# Finding the right biaxial strain in the (0001) plane for a chosen mean nearest-neighbour distance in Ta9Co2S6 (P-62m)

We look for the biaxial strain in the (0001) plane that gives Ta9Co2S6 (P-62m) a mean nearest-neighbour distance of 2.4696 Å, within 0.0007 Å. Each run is a PBE calculation in VASP 6.6.1. Runs were possible at a fixed set of settings only. These were -1.5, -0.75, 0, +0.75 and +1.5 %.

We start at 0 %. The result is 2.4633 Å. The current value is too low. Here the physics helps, since stretching a crystal usually moves its atoms apart. The next setting is therefore +0.75 %. It gives 2.4671 Å. A straight line through the last two runs hits the target at about +1.24 %. The nearest available setting is +1.5 %. It gives 2.4696 Å. That is within the tolerance, and the search ends.